# Search among crystals of space group P4/mmm that contain palladium for a given elastic constant C44

Which of 9 crystals of space group P4/mmm that contain palladium has an elastic constant C44 of 123 GPa, within 4 GPa? The elastic constant C44 is calculated with PBEsol in the unnamed code, one candidate at a time.

The table below lists the volume per atom for each candidate, as obtained in earlier calculations.

```
candidate  volume per atom (Å³)
GaPd5P                   14.465
NiPd                     12.619
Mn4Co3Pd                 11.944
Zn2CuPd                  13.047
La2CuPd                  23.337
In2Pd                    20.772
InAuPd2                  16.241
AuPd                     15.716
ZnPd                     13.703
```

The selection was guided by earlier results for crystals of space group P4/mmm that contain palladium, according to which those with a larger volume per atom mostly have a lower elastic constant C44. Zn2CuPd is calculated first: 90 GPa. Too low. Next is Mn4Co3Pd, whose volume per atom is smaller (11.944 Å³). Result: 122 GPa. This matches the target within the tolerance, and the search ends with this crystal.